**Biaxial strain in the (001) plane required for a target band gap in Sr2HfTiO6 (P4/mmm)**

Calculations with PBEsol in VASP 6.6.1 determine the biaxial strain in the (001) plane at which the band gap of Sr2HfTiO6 (P4/mmm) comes to 2.296 eV, within 0.008 eV. The available settings are limited to -2, -1, 0, +1 and +2 %.

The search starts at 0 %, which gives 2.418 eV. Since the value is too high and its trend unknown, the next run goes to −1 % and gives 2.443 eV. Because the last change moved away from the target, the next run goes to +2 % and yields 2.291 eV. The value is close enough to the target, so no further run is needed. The search took three runs. Interpolating between the runs places exactly 2.296 eV at about +1.92 %.

The table below lists all runs described above, in the order in which they were made.

```
strain (%)  band gap (eV)
0                   2.418
−1                  2.443
2                   2.291
```